In this exercise, we search 14 crystals that contain aluminium for one with an effective electron mass of 0.66 mₑ, to within 0.02 mₑ. Each candidate is calculated separately with PBEsol in Quantum ESPRESSO. The table below lists the band gap for each candidate, taken from earlier calculations.

| candidate | band gap (eV) |
|---|---|
| Cs2Al2Sb2O7 (P-3m1) | 3.56 |
| ScAl3Ga4N8 (Pm) | 2.72 |
| AlB4As4N (R3m) | 0.65 |
| ScAl2BiO6 (P-3m1) | 1.90 |
| Al3P2N (I-4m2) | 0.79 |
| AlGaIn2P4 (I-4) | 1.42 |
| AlAsO4 (P-42_1m) | 1.77 |
| AlGa4InN6 (Cm) | 1.40 |
| AlBN2 (Pca2_1) | 4.32 |
| ZnAlInO4 (Imma) | 2.11 |
| Al2Ga3As5 (I-4m2) | 0.91 |
| AlGaB2N4 (P1) | 3.10 |
| LiAlSn2O6 (R3) | 2.51 |
| AlGa3O6 (R3) | 3.32 |

Among crystals that contain aluminium, earlier results show the effective electron mass mostly rising with the band gap: a larger band gap usually means a larger effective electron mass. This guides the search.

Starting with ZnAlInO4, we get an effective electron mass of 0.26 mₑ. Too low. Next is AlBN2, whose band gap is larger, at 4.32 eV. Its result is 0.66 mₑ. The result is within the tolerance, and this crystal is the one the search was after.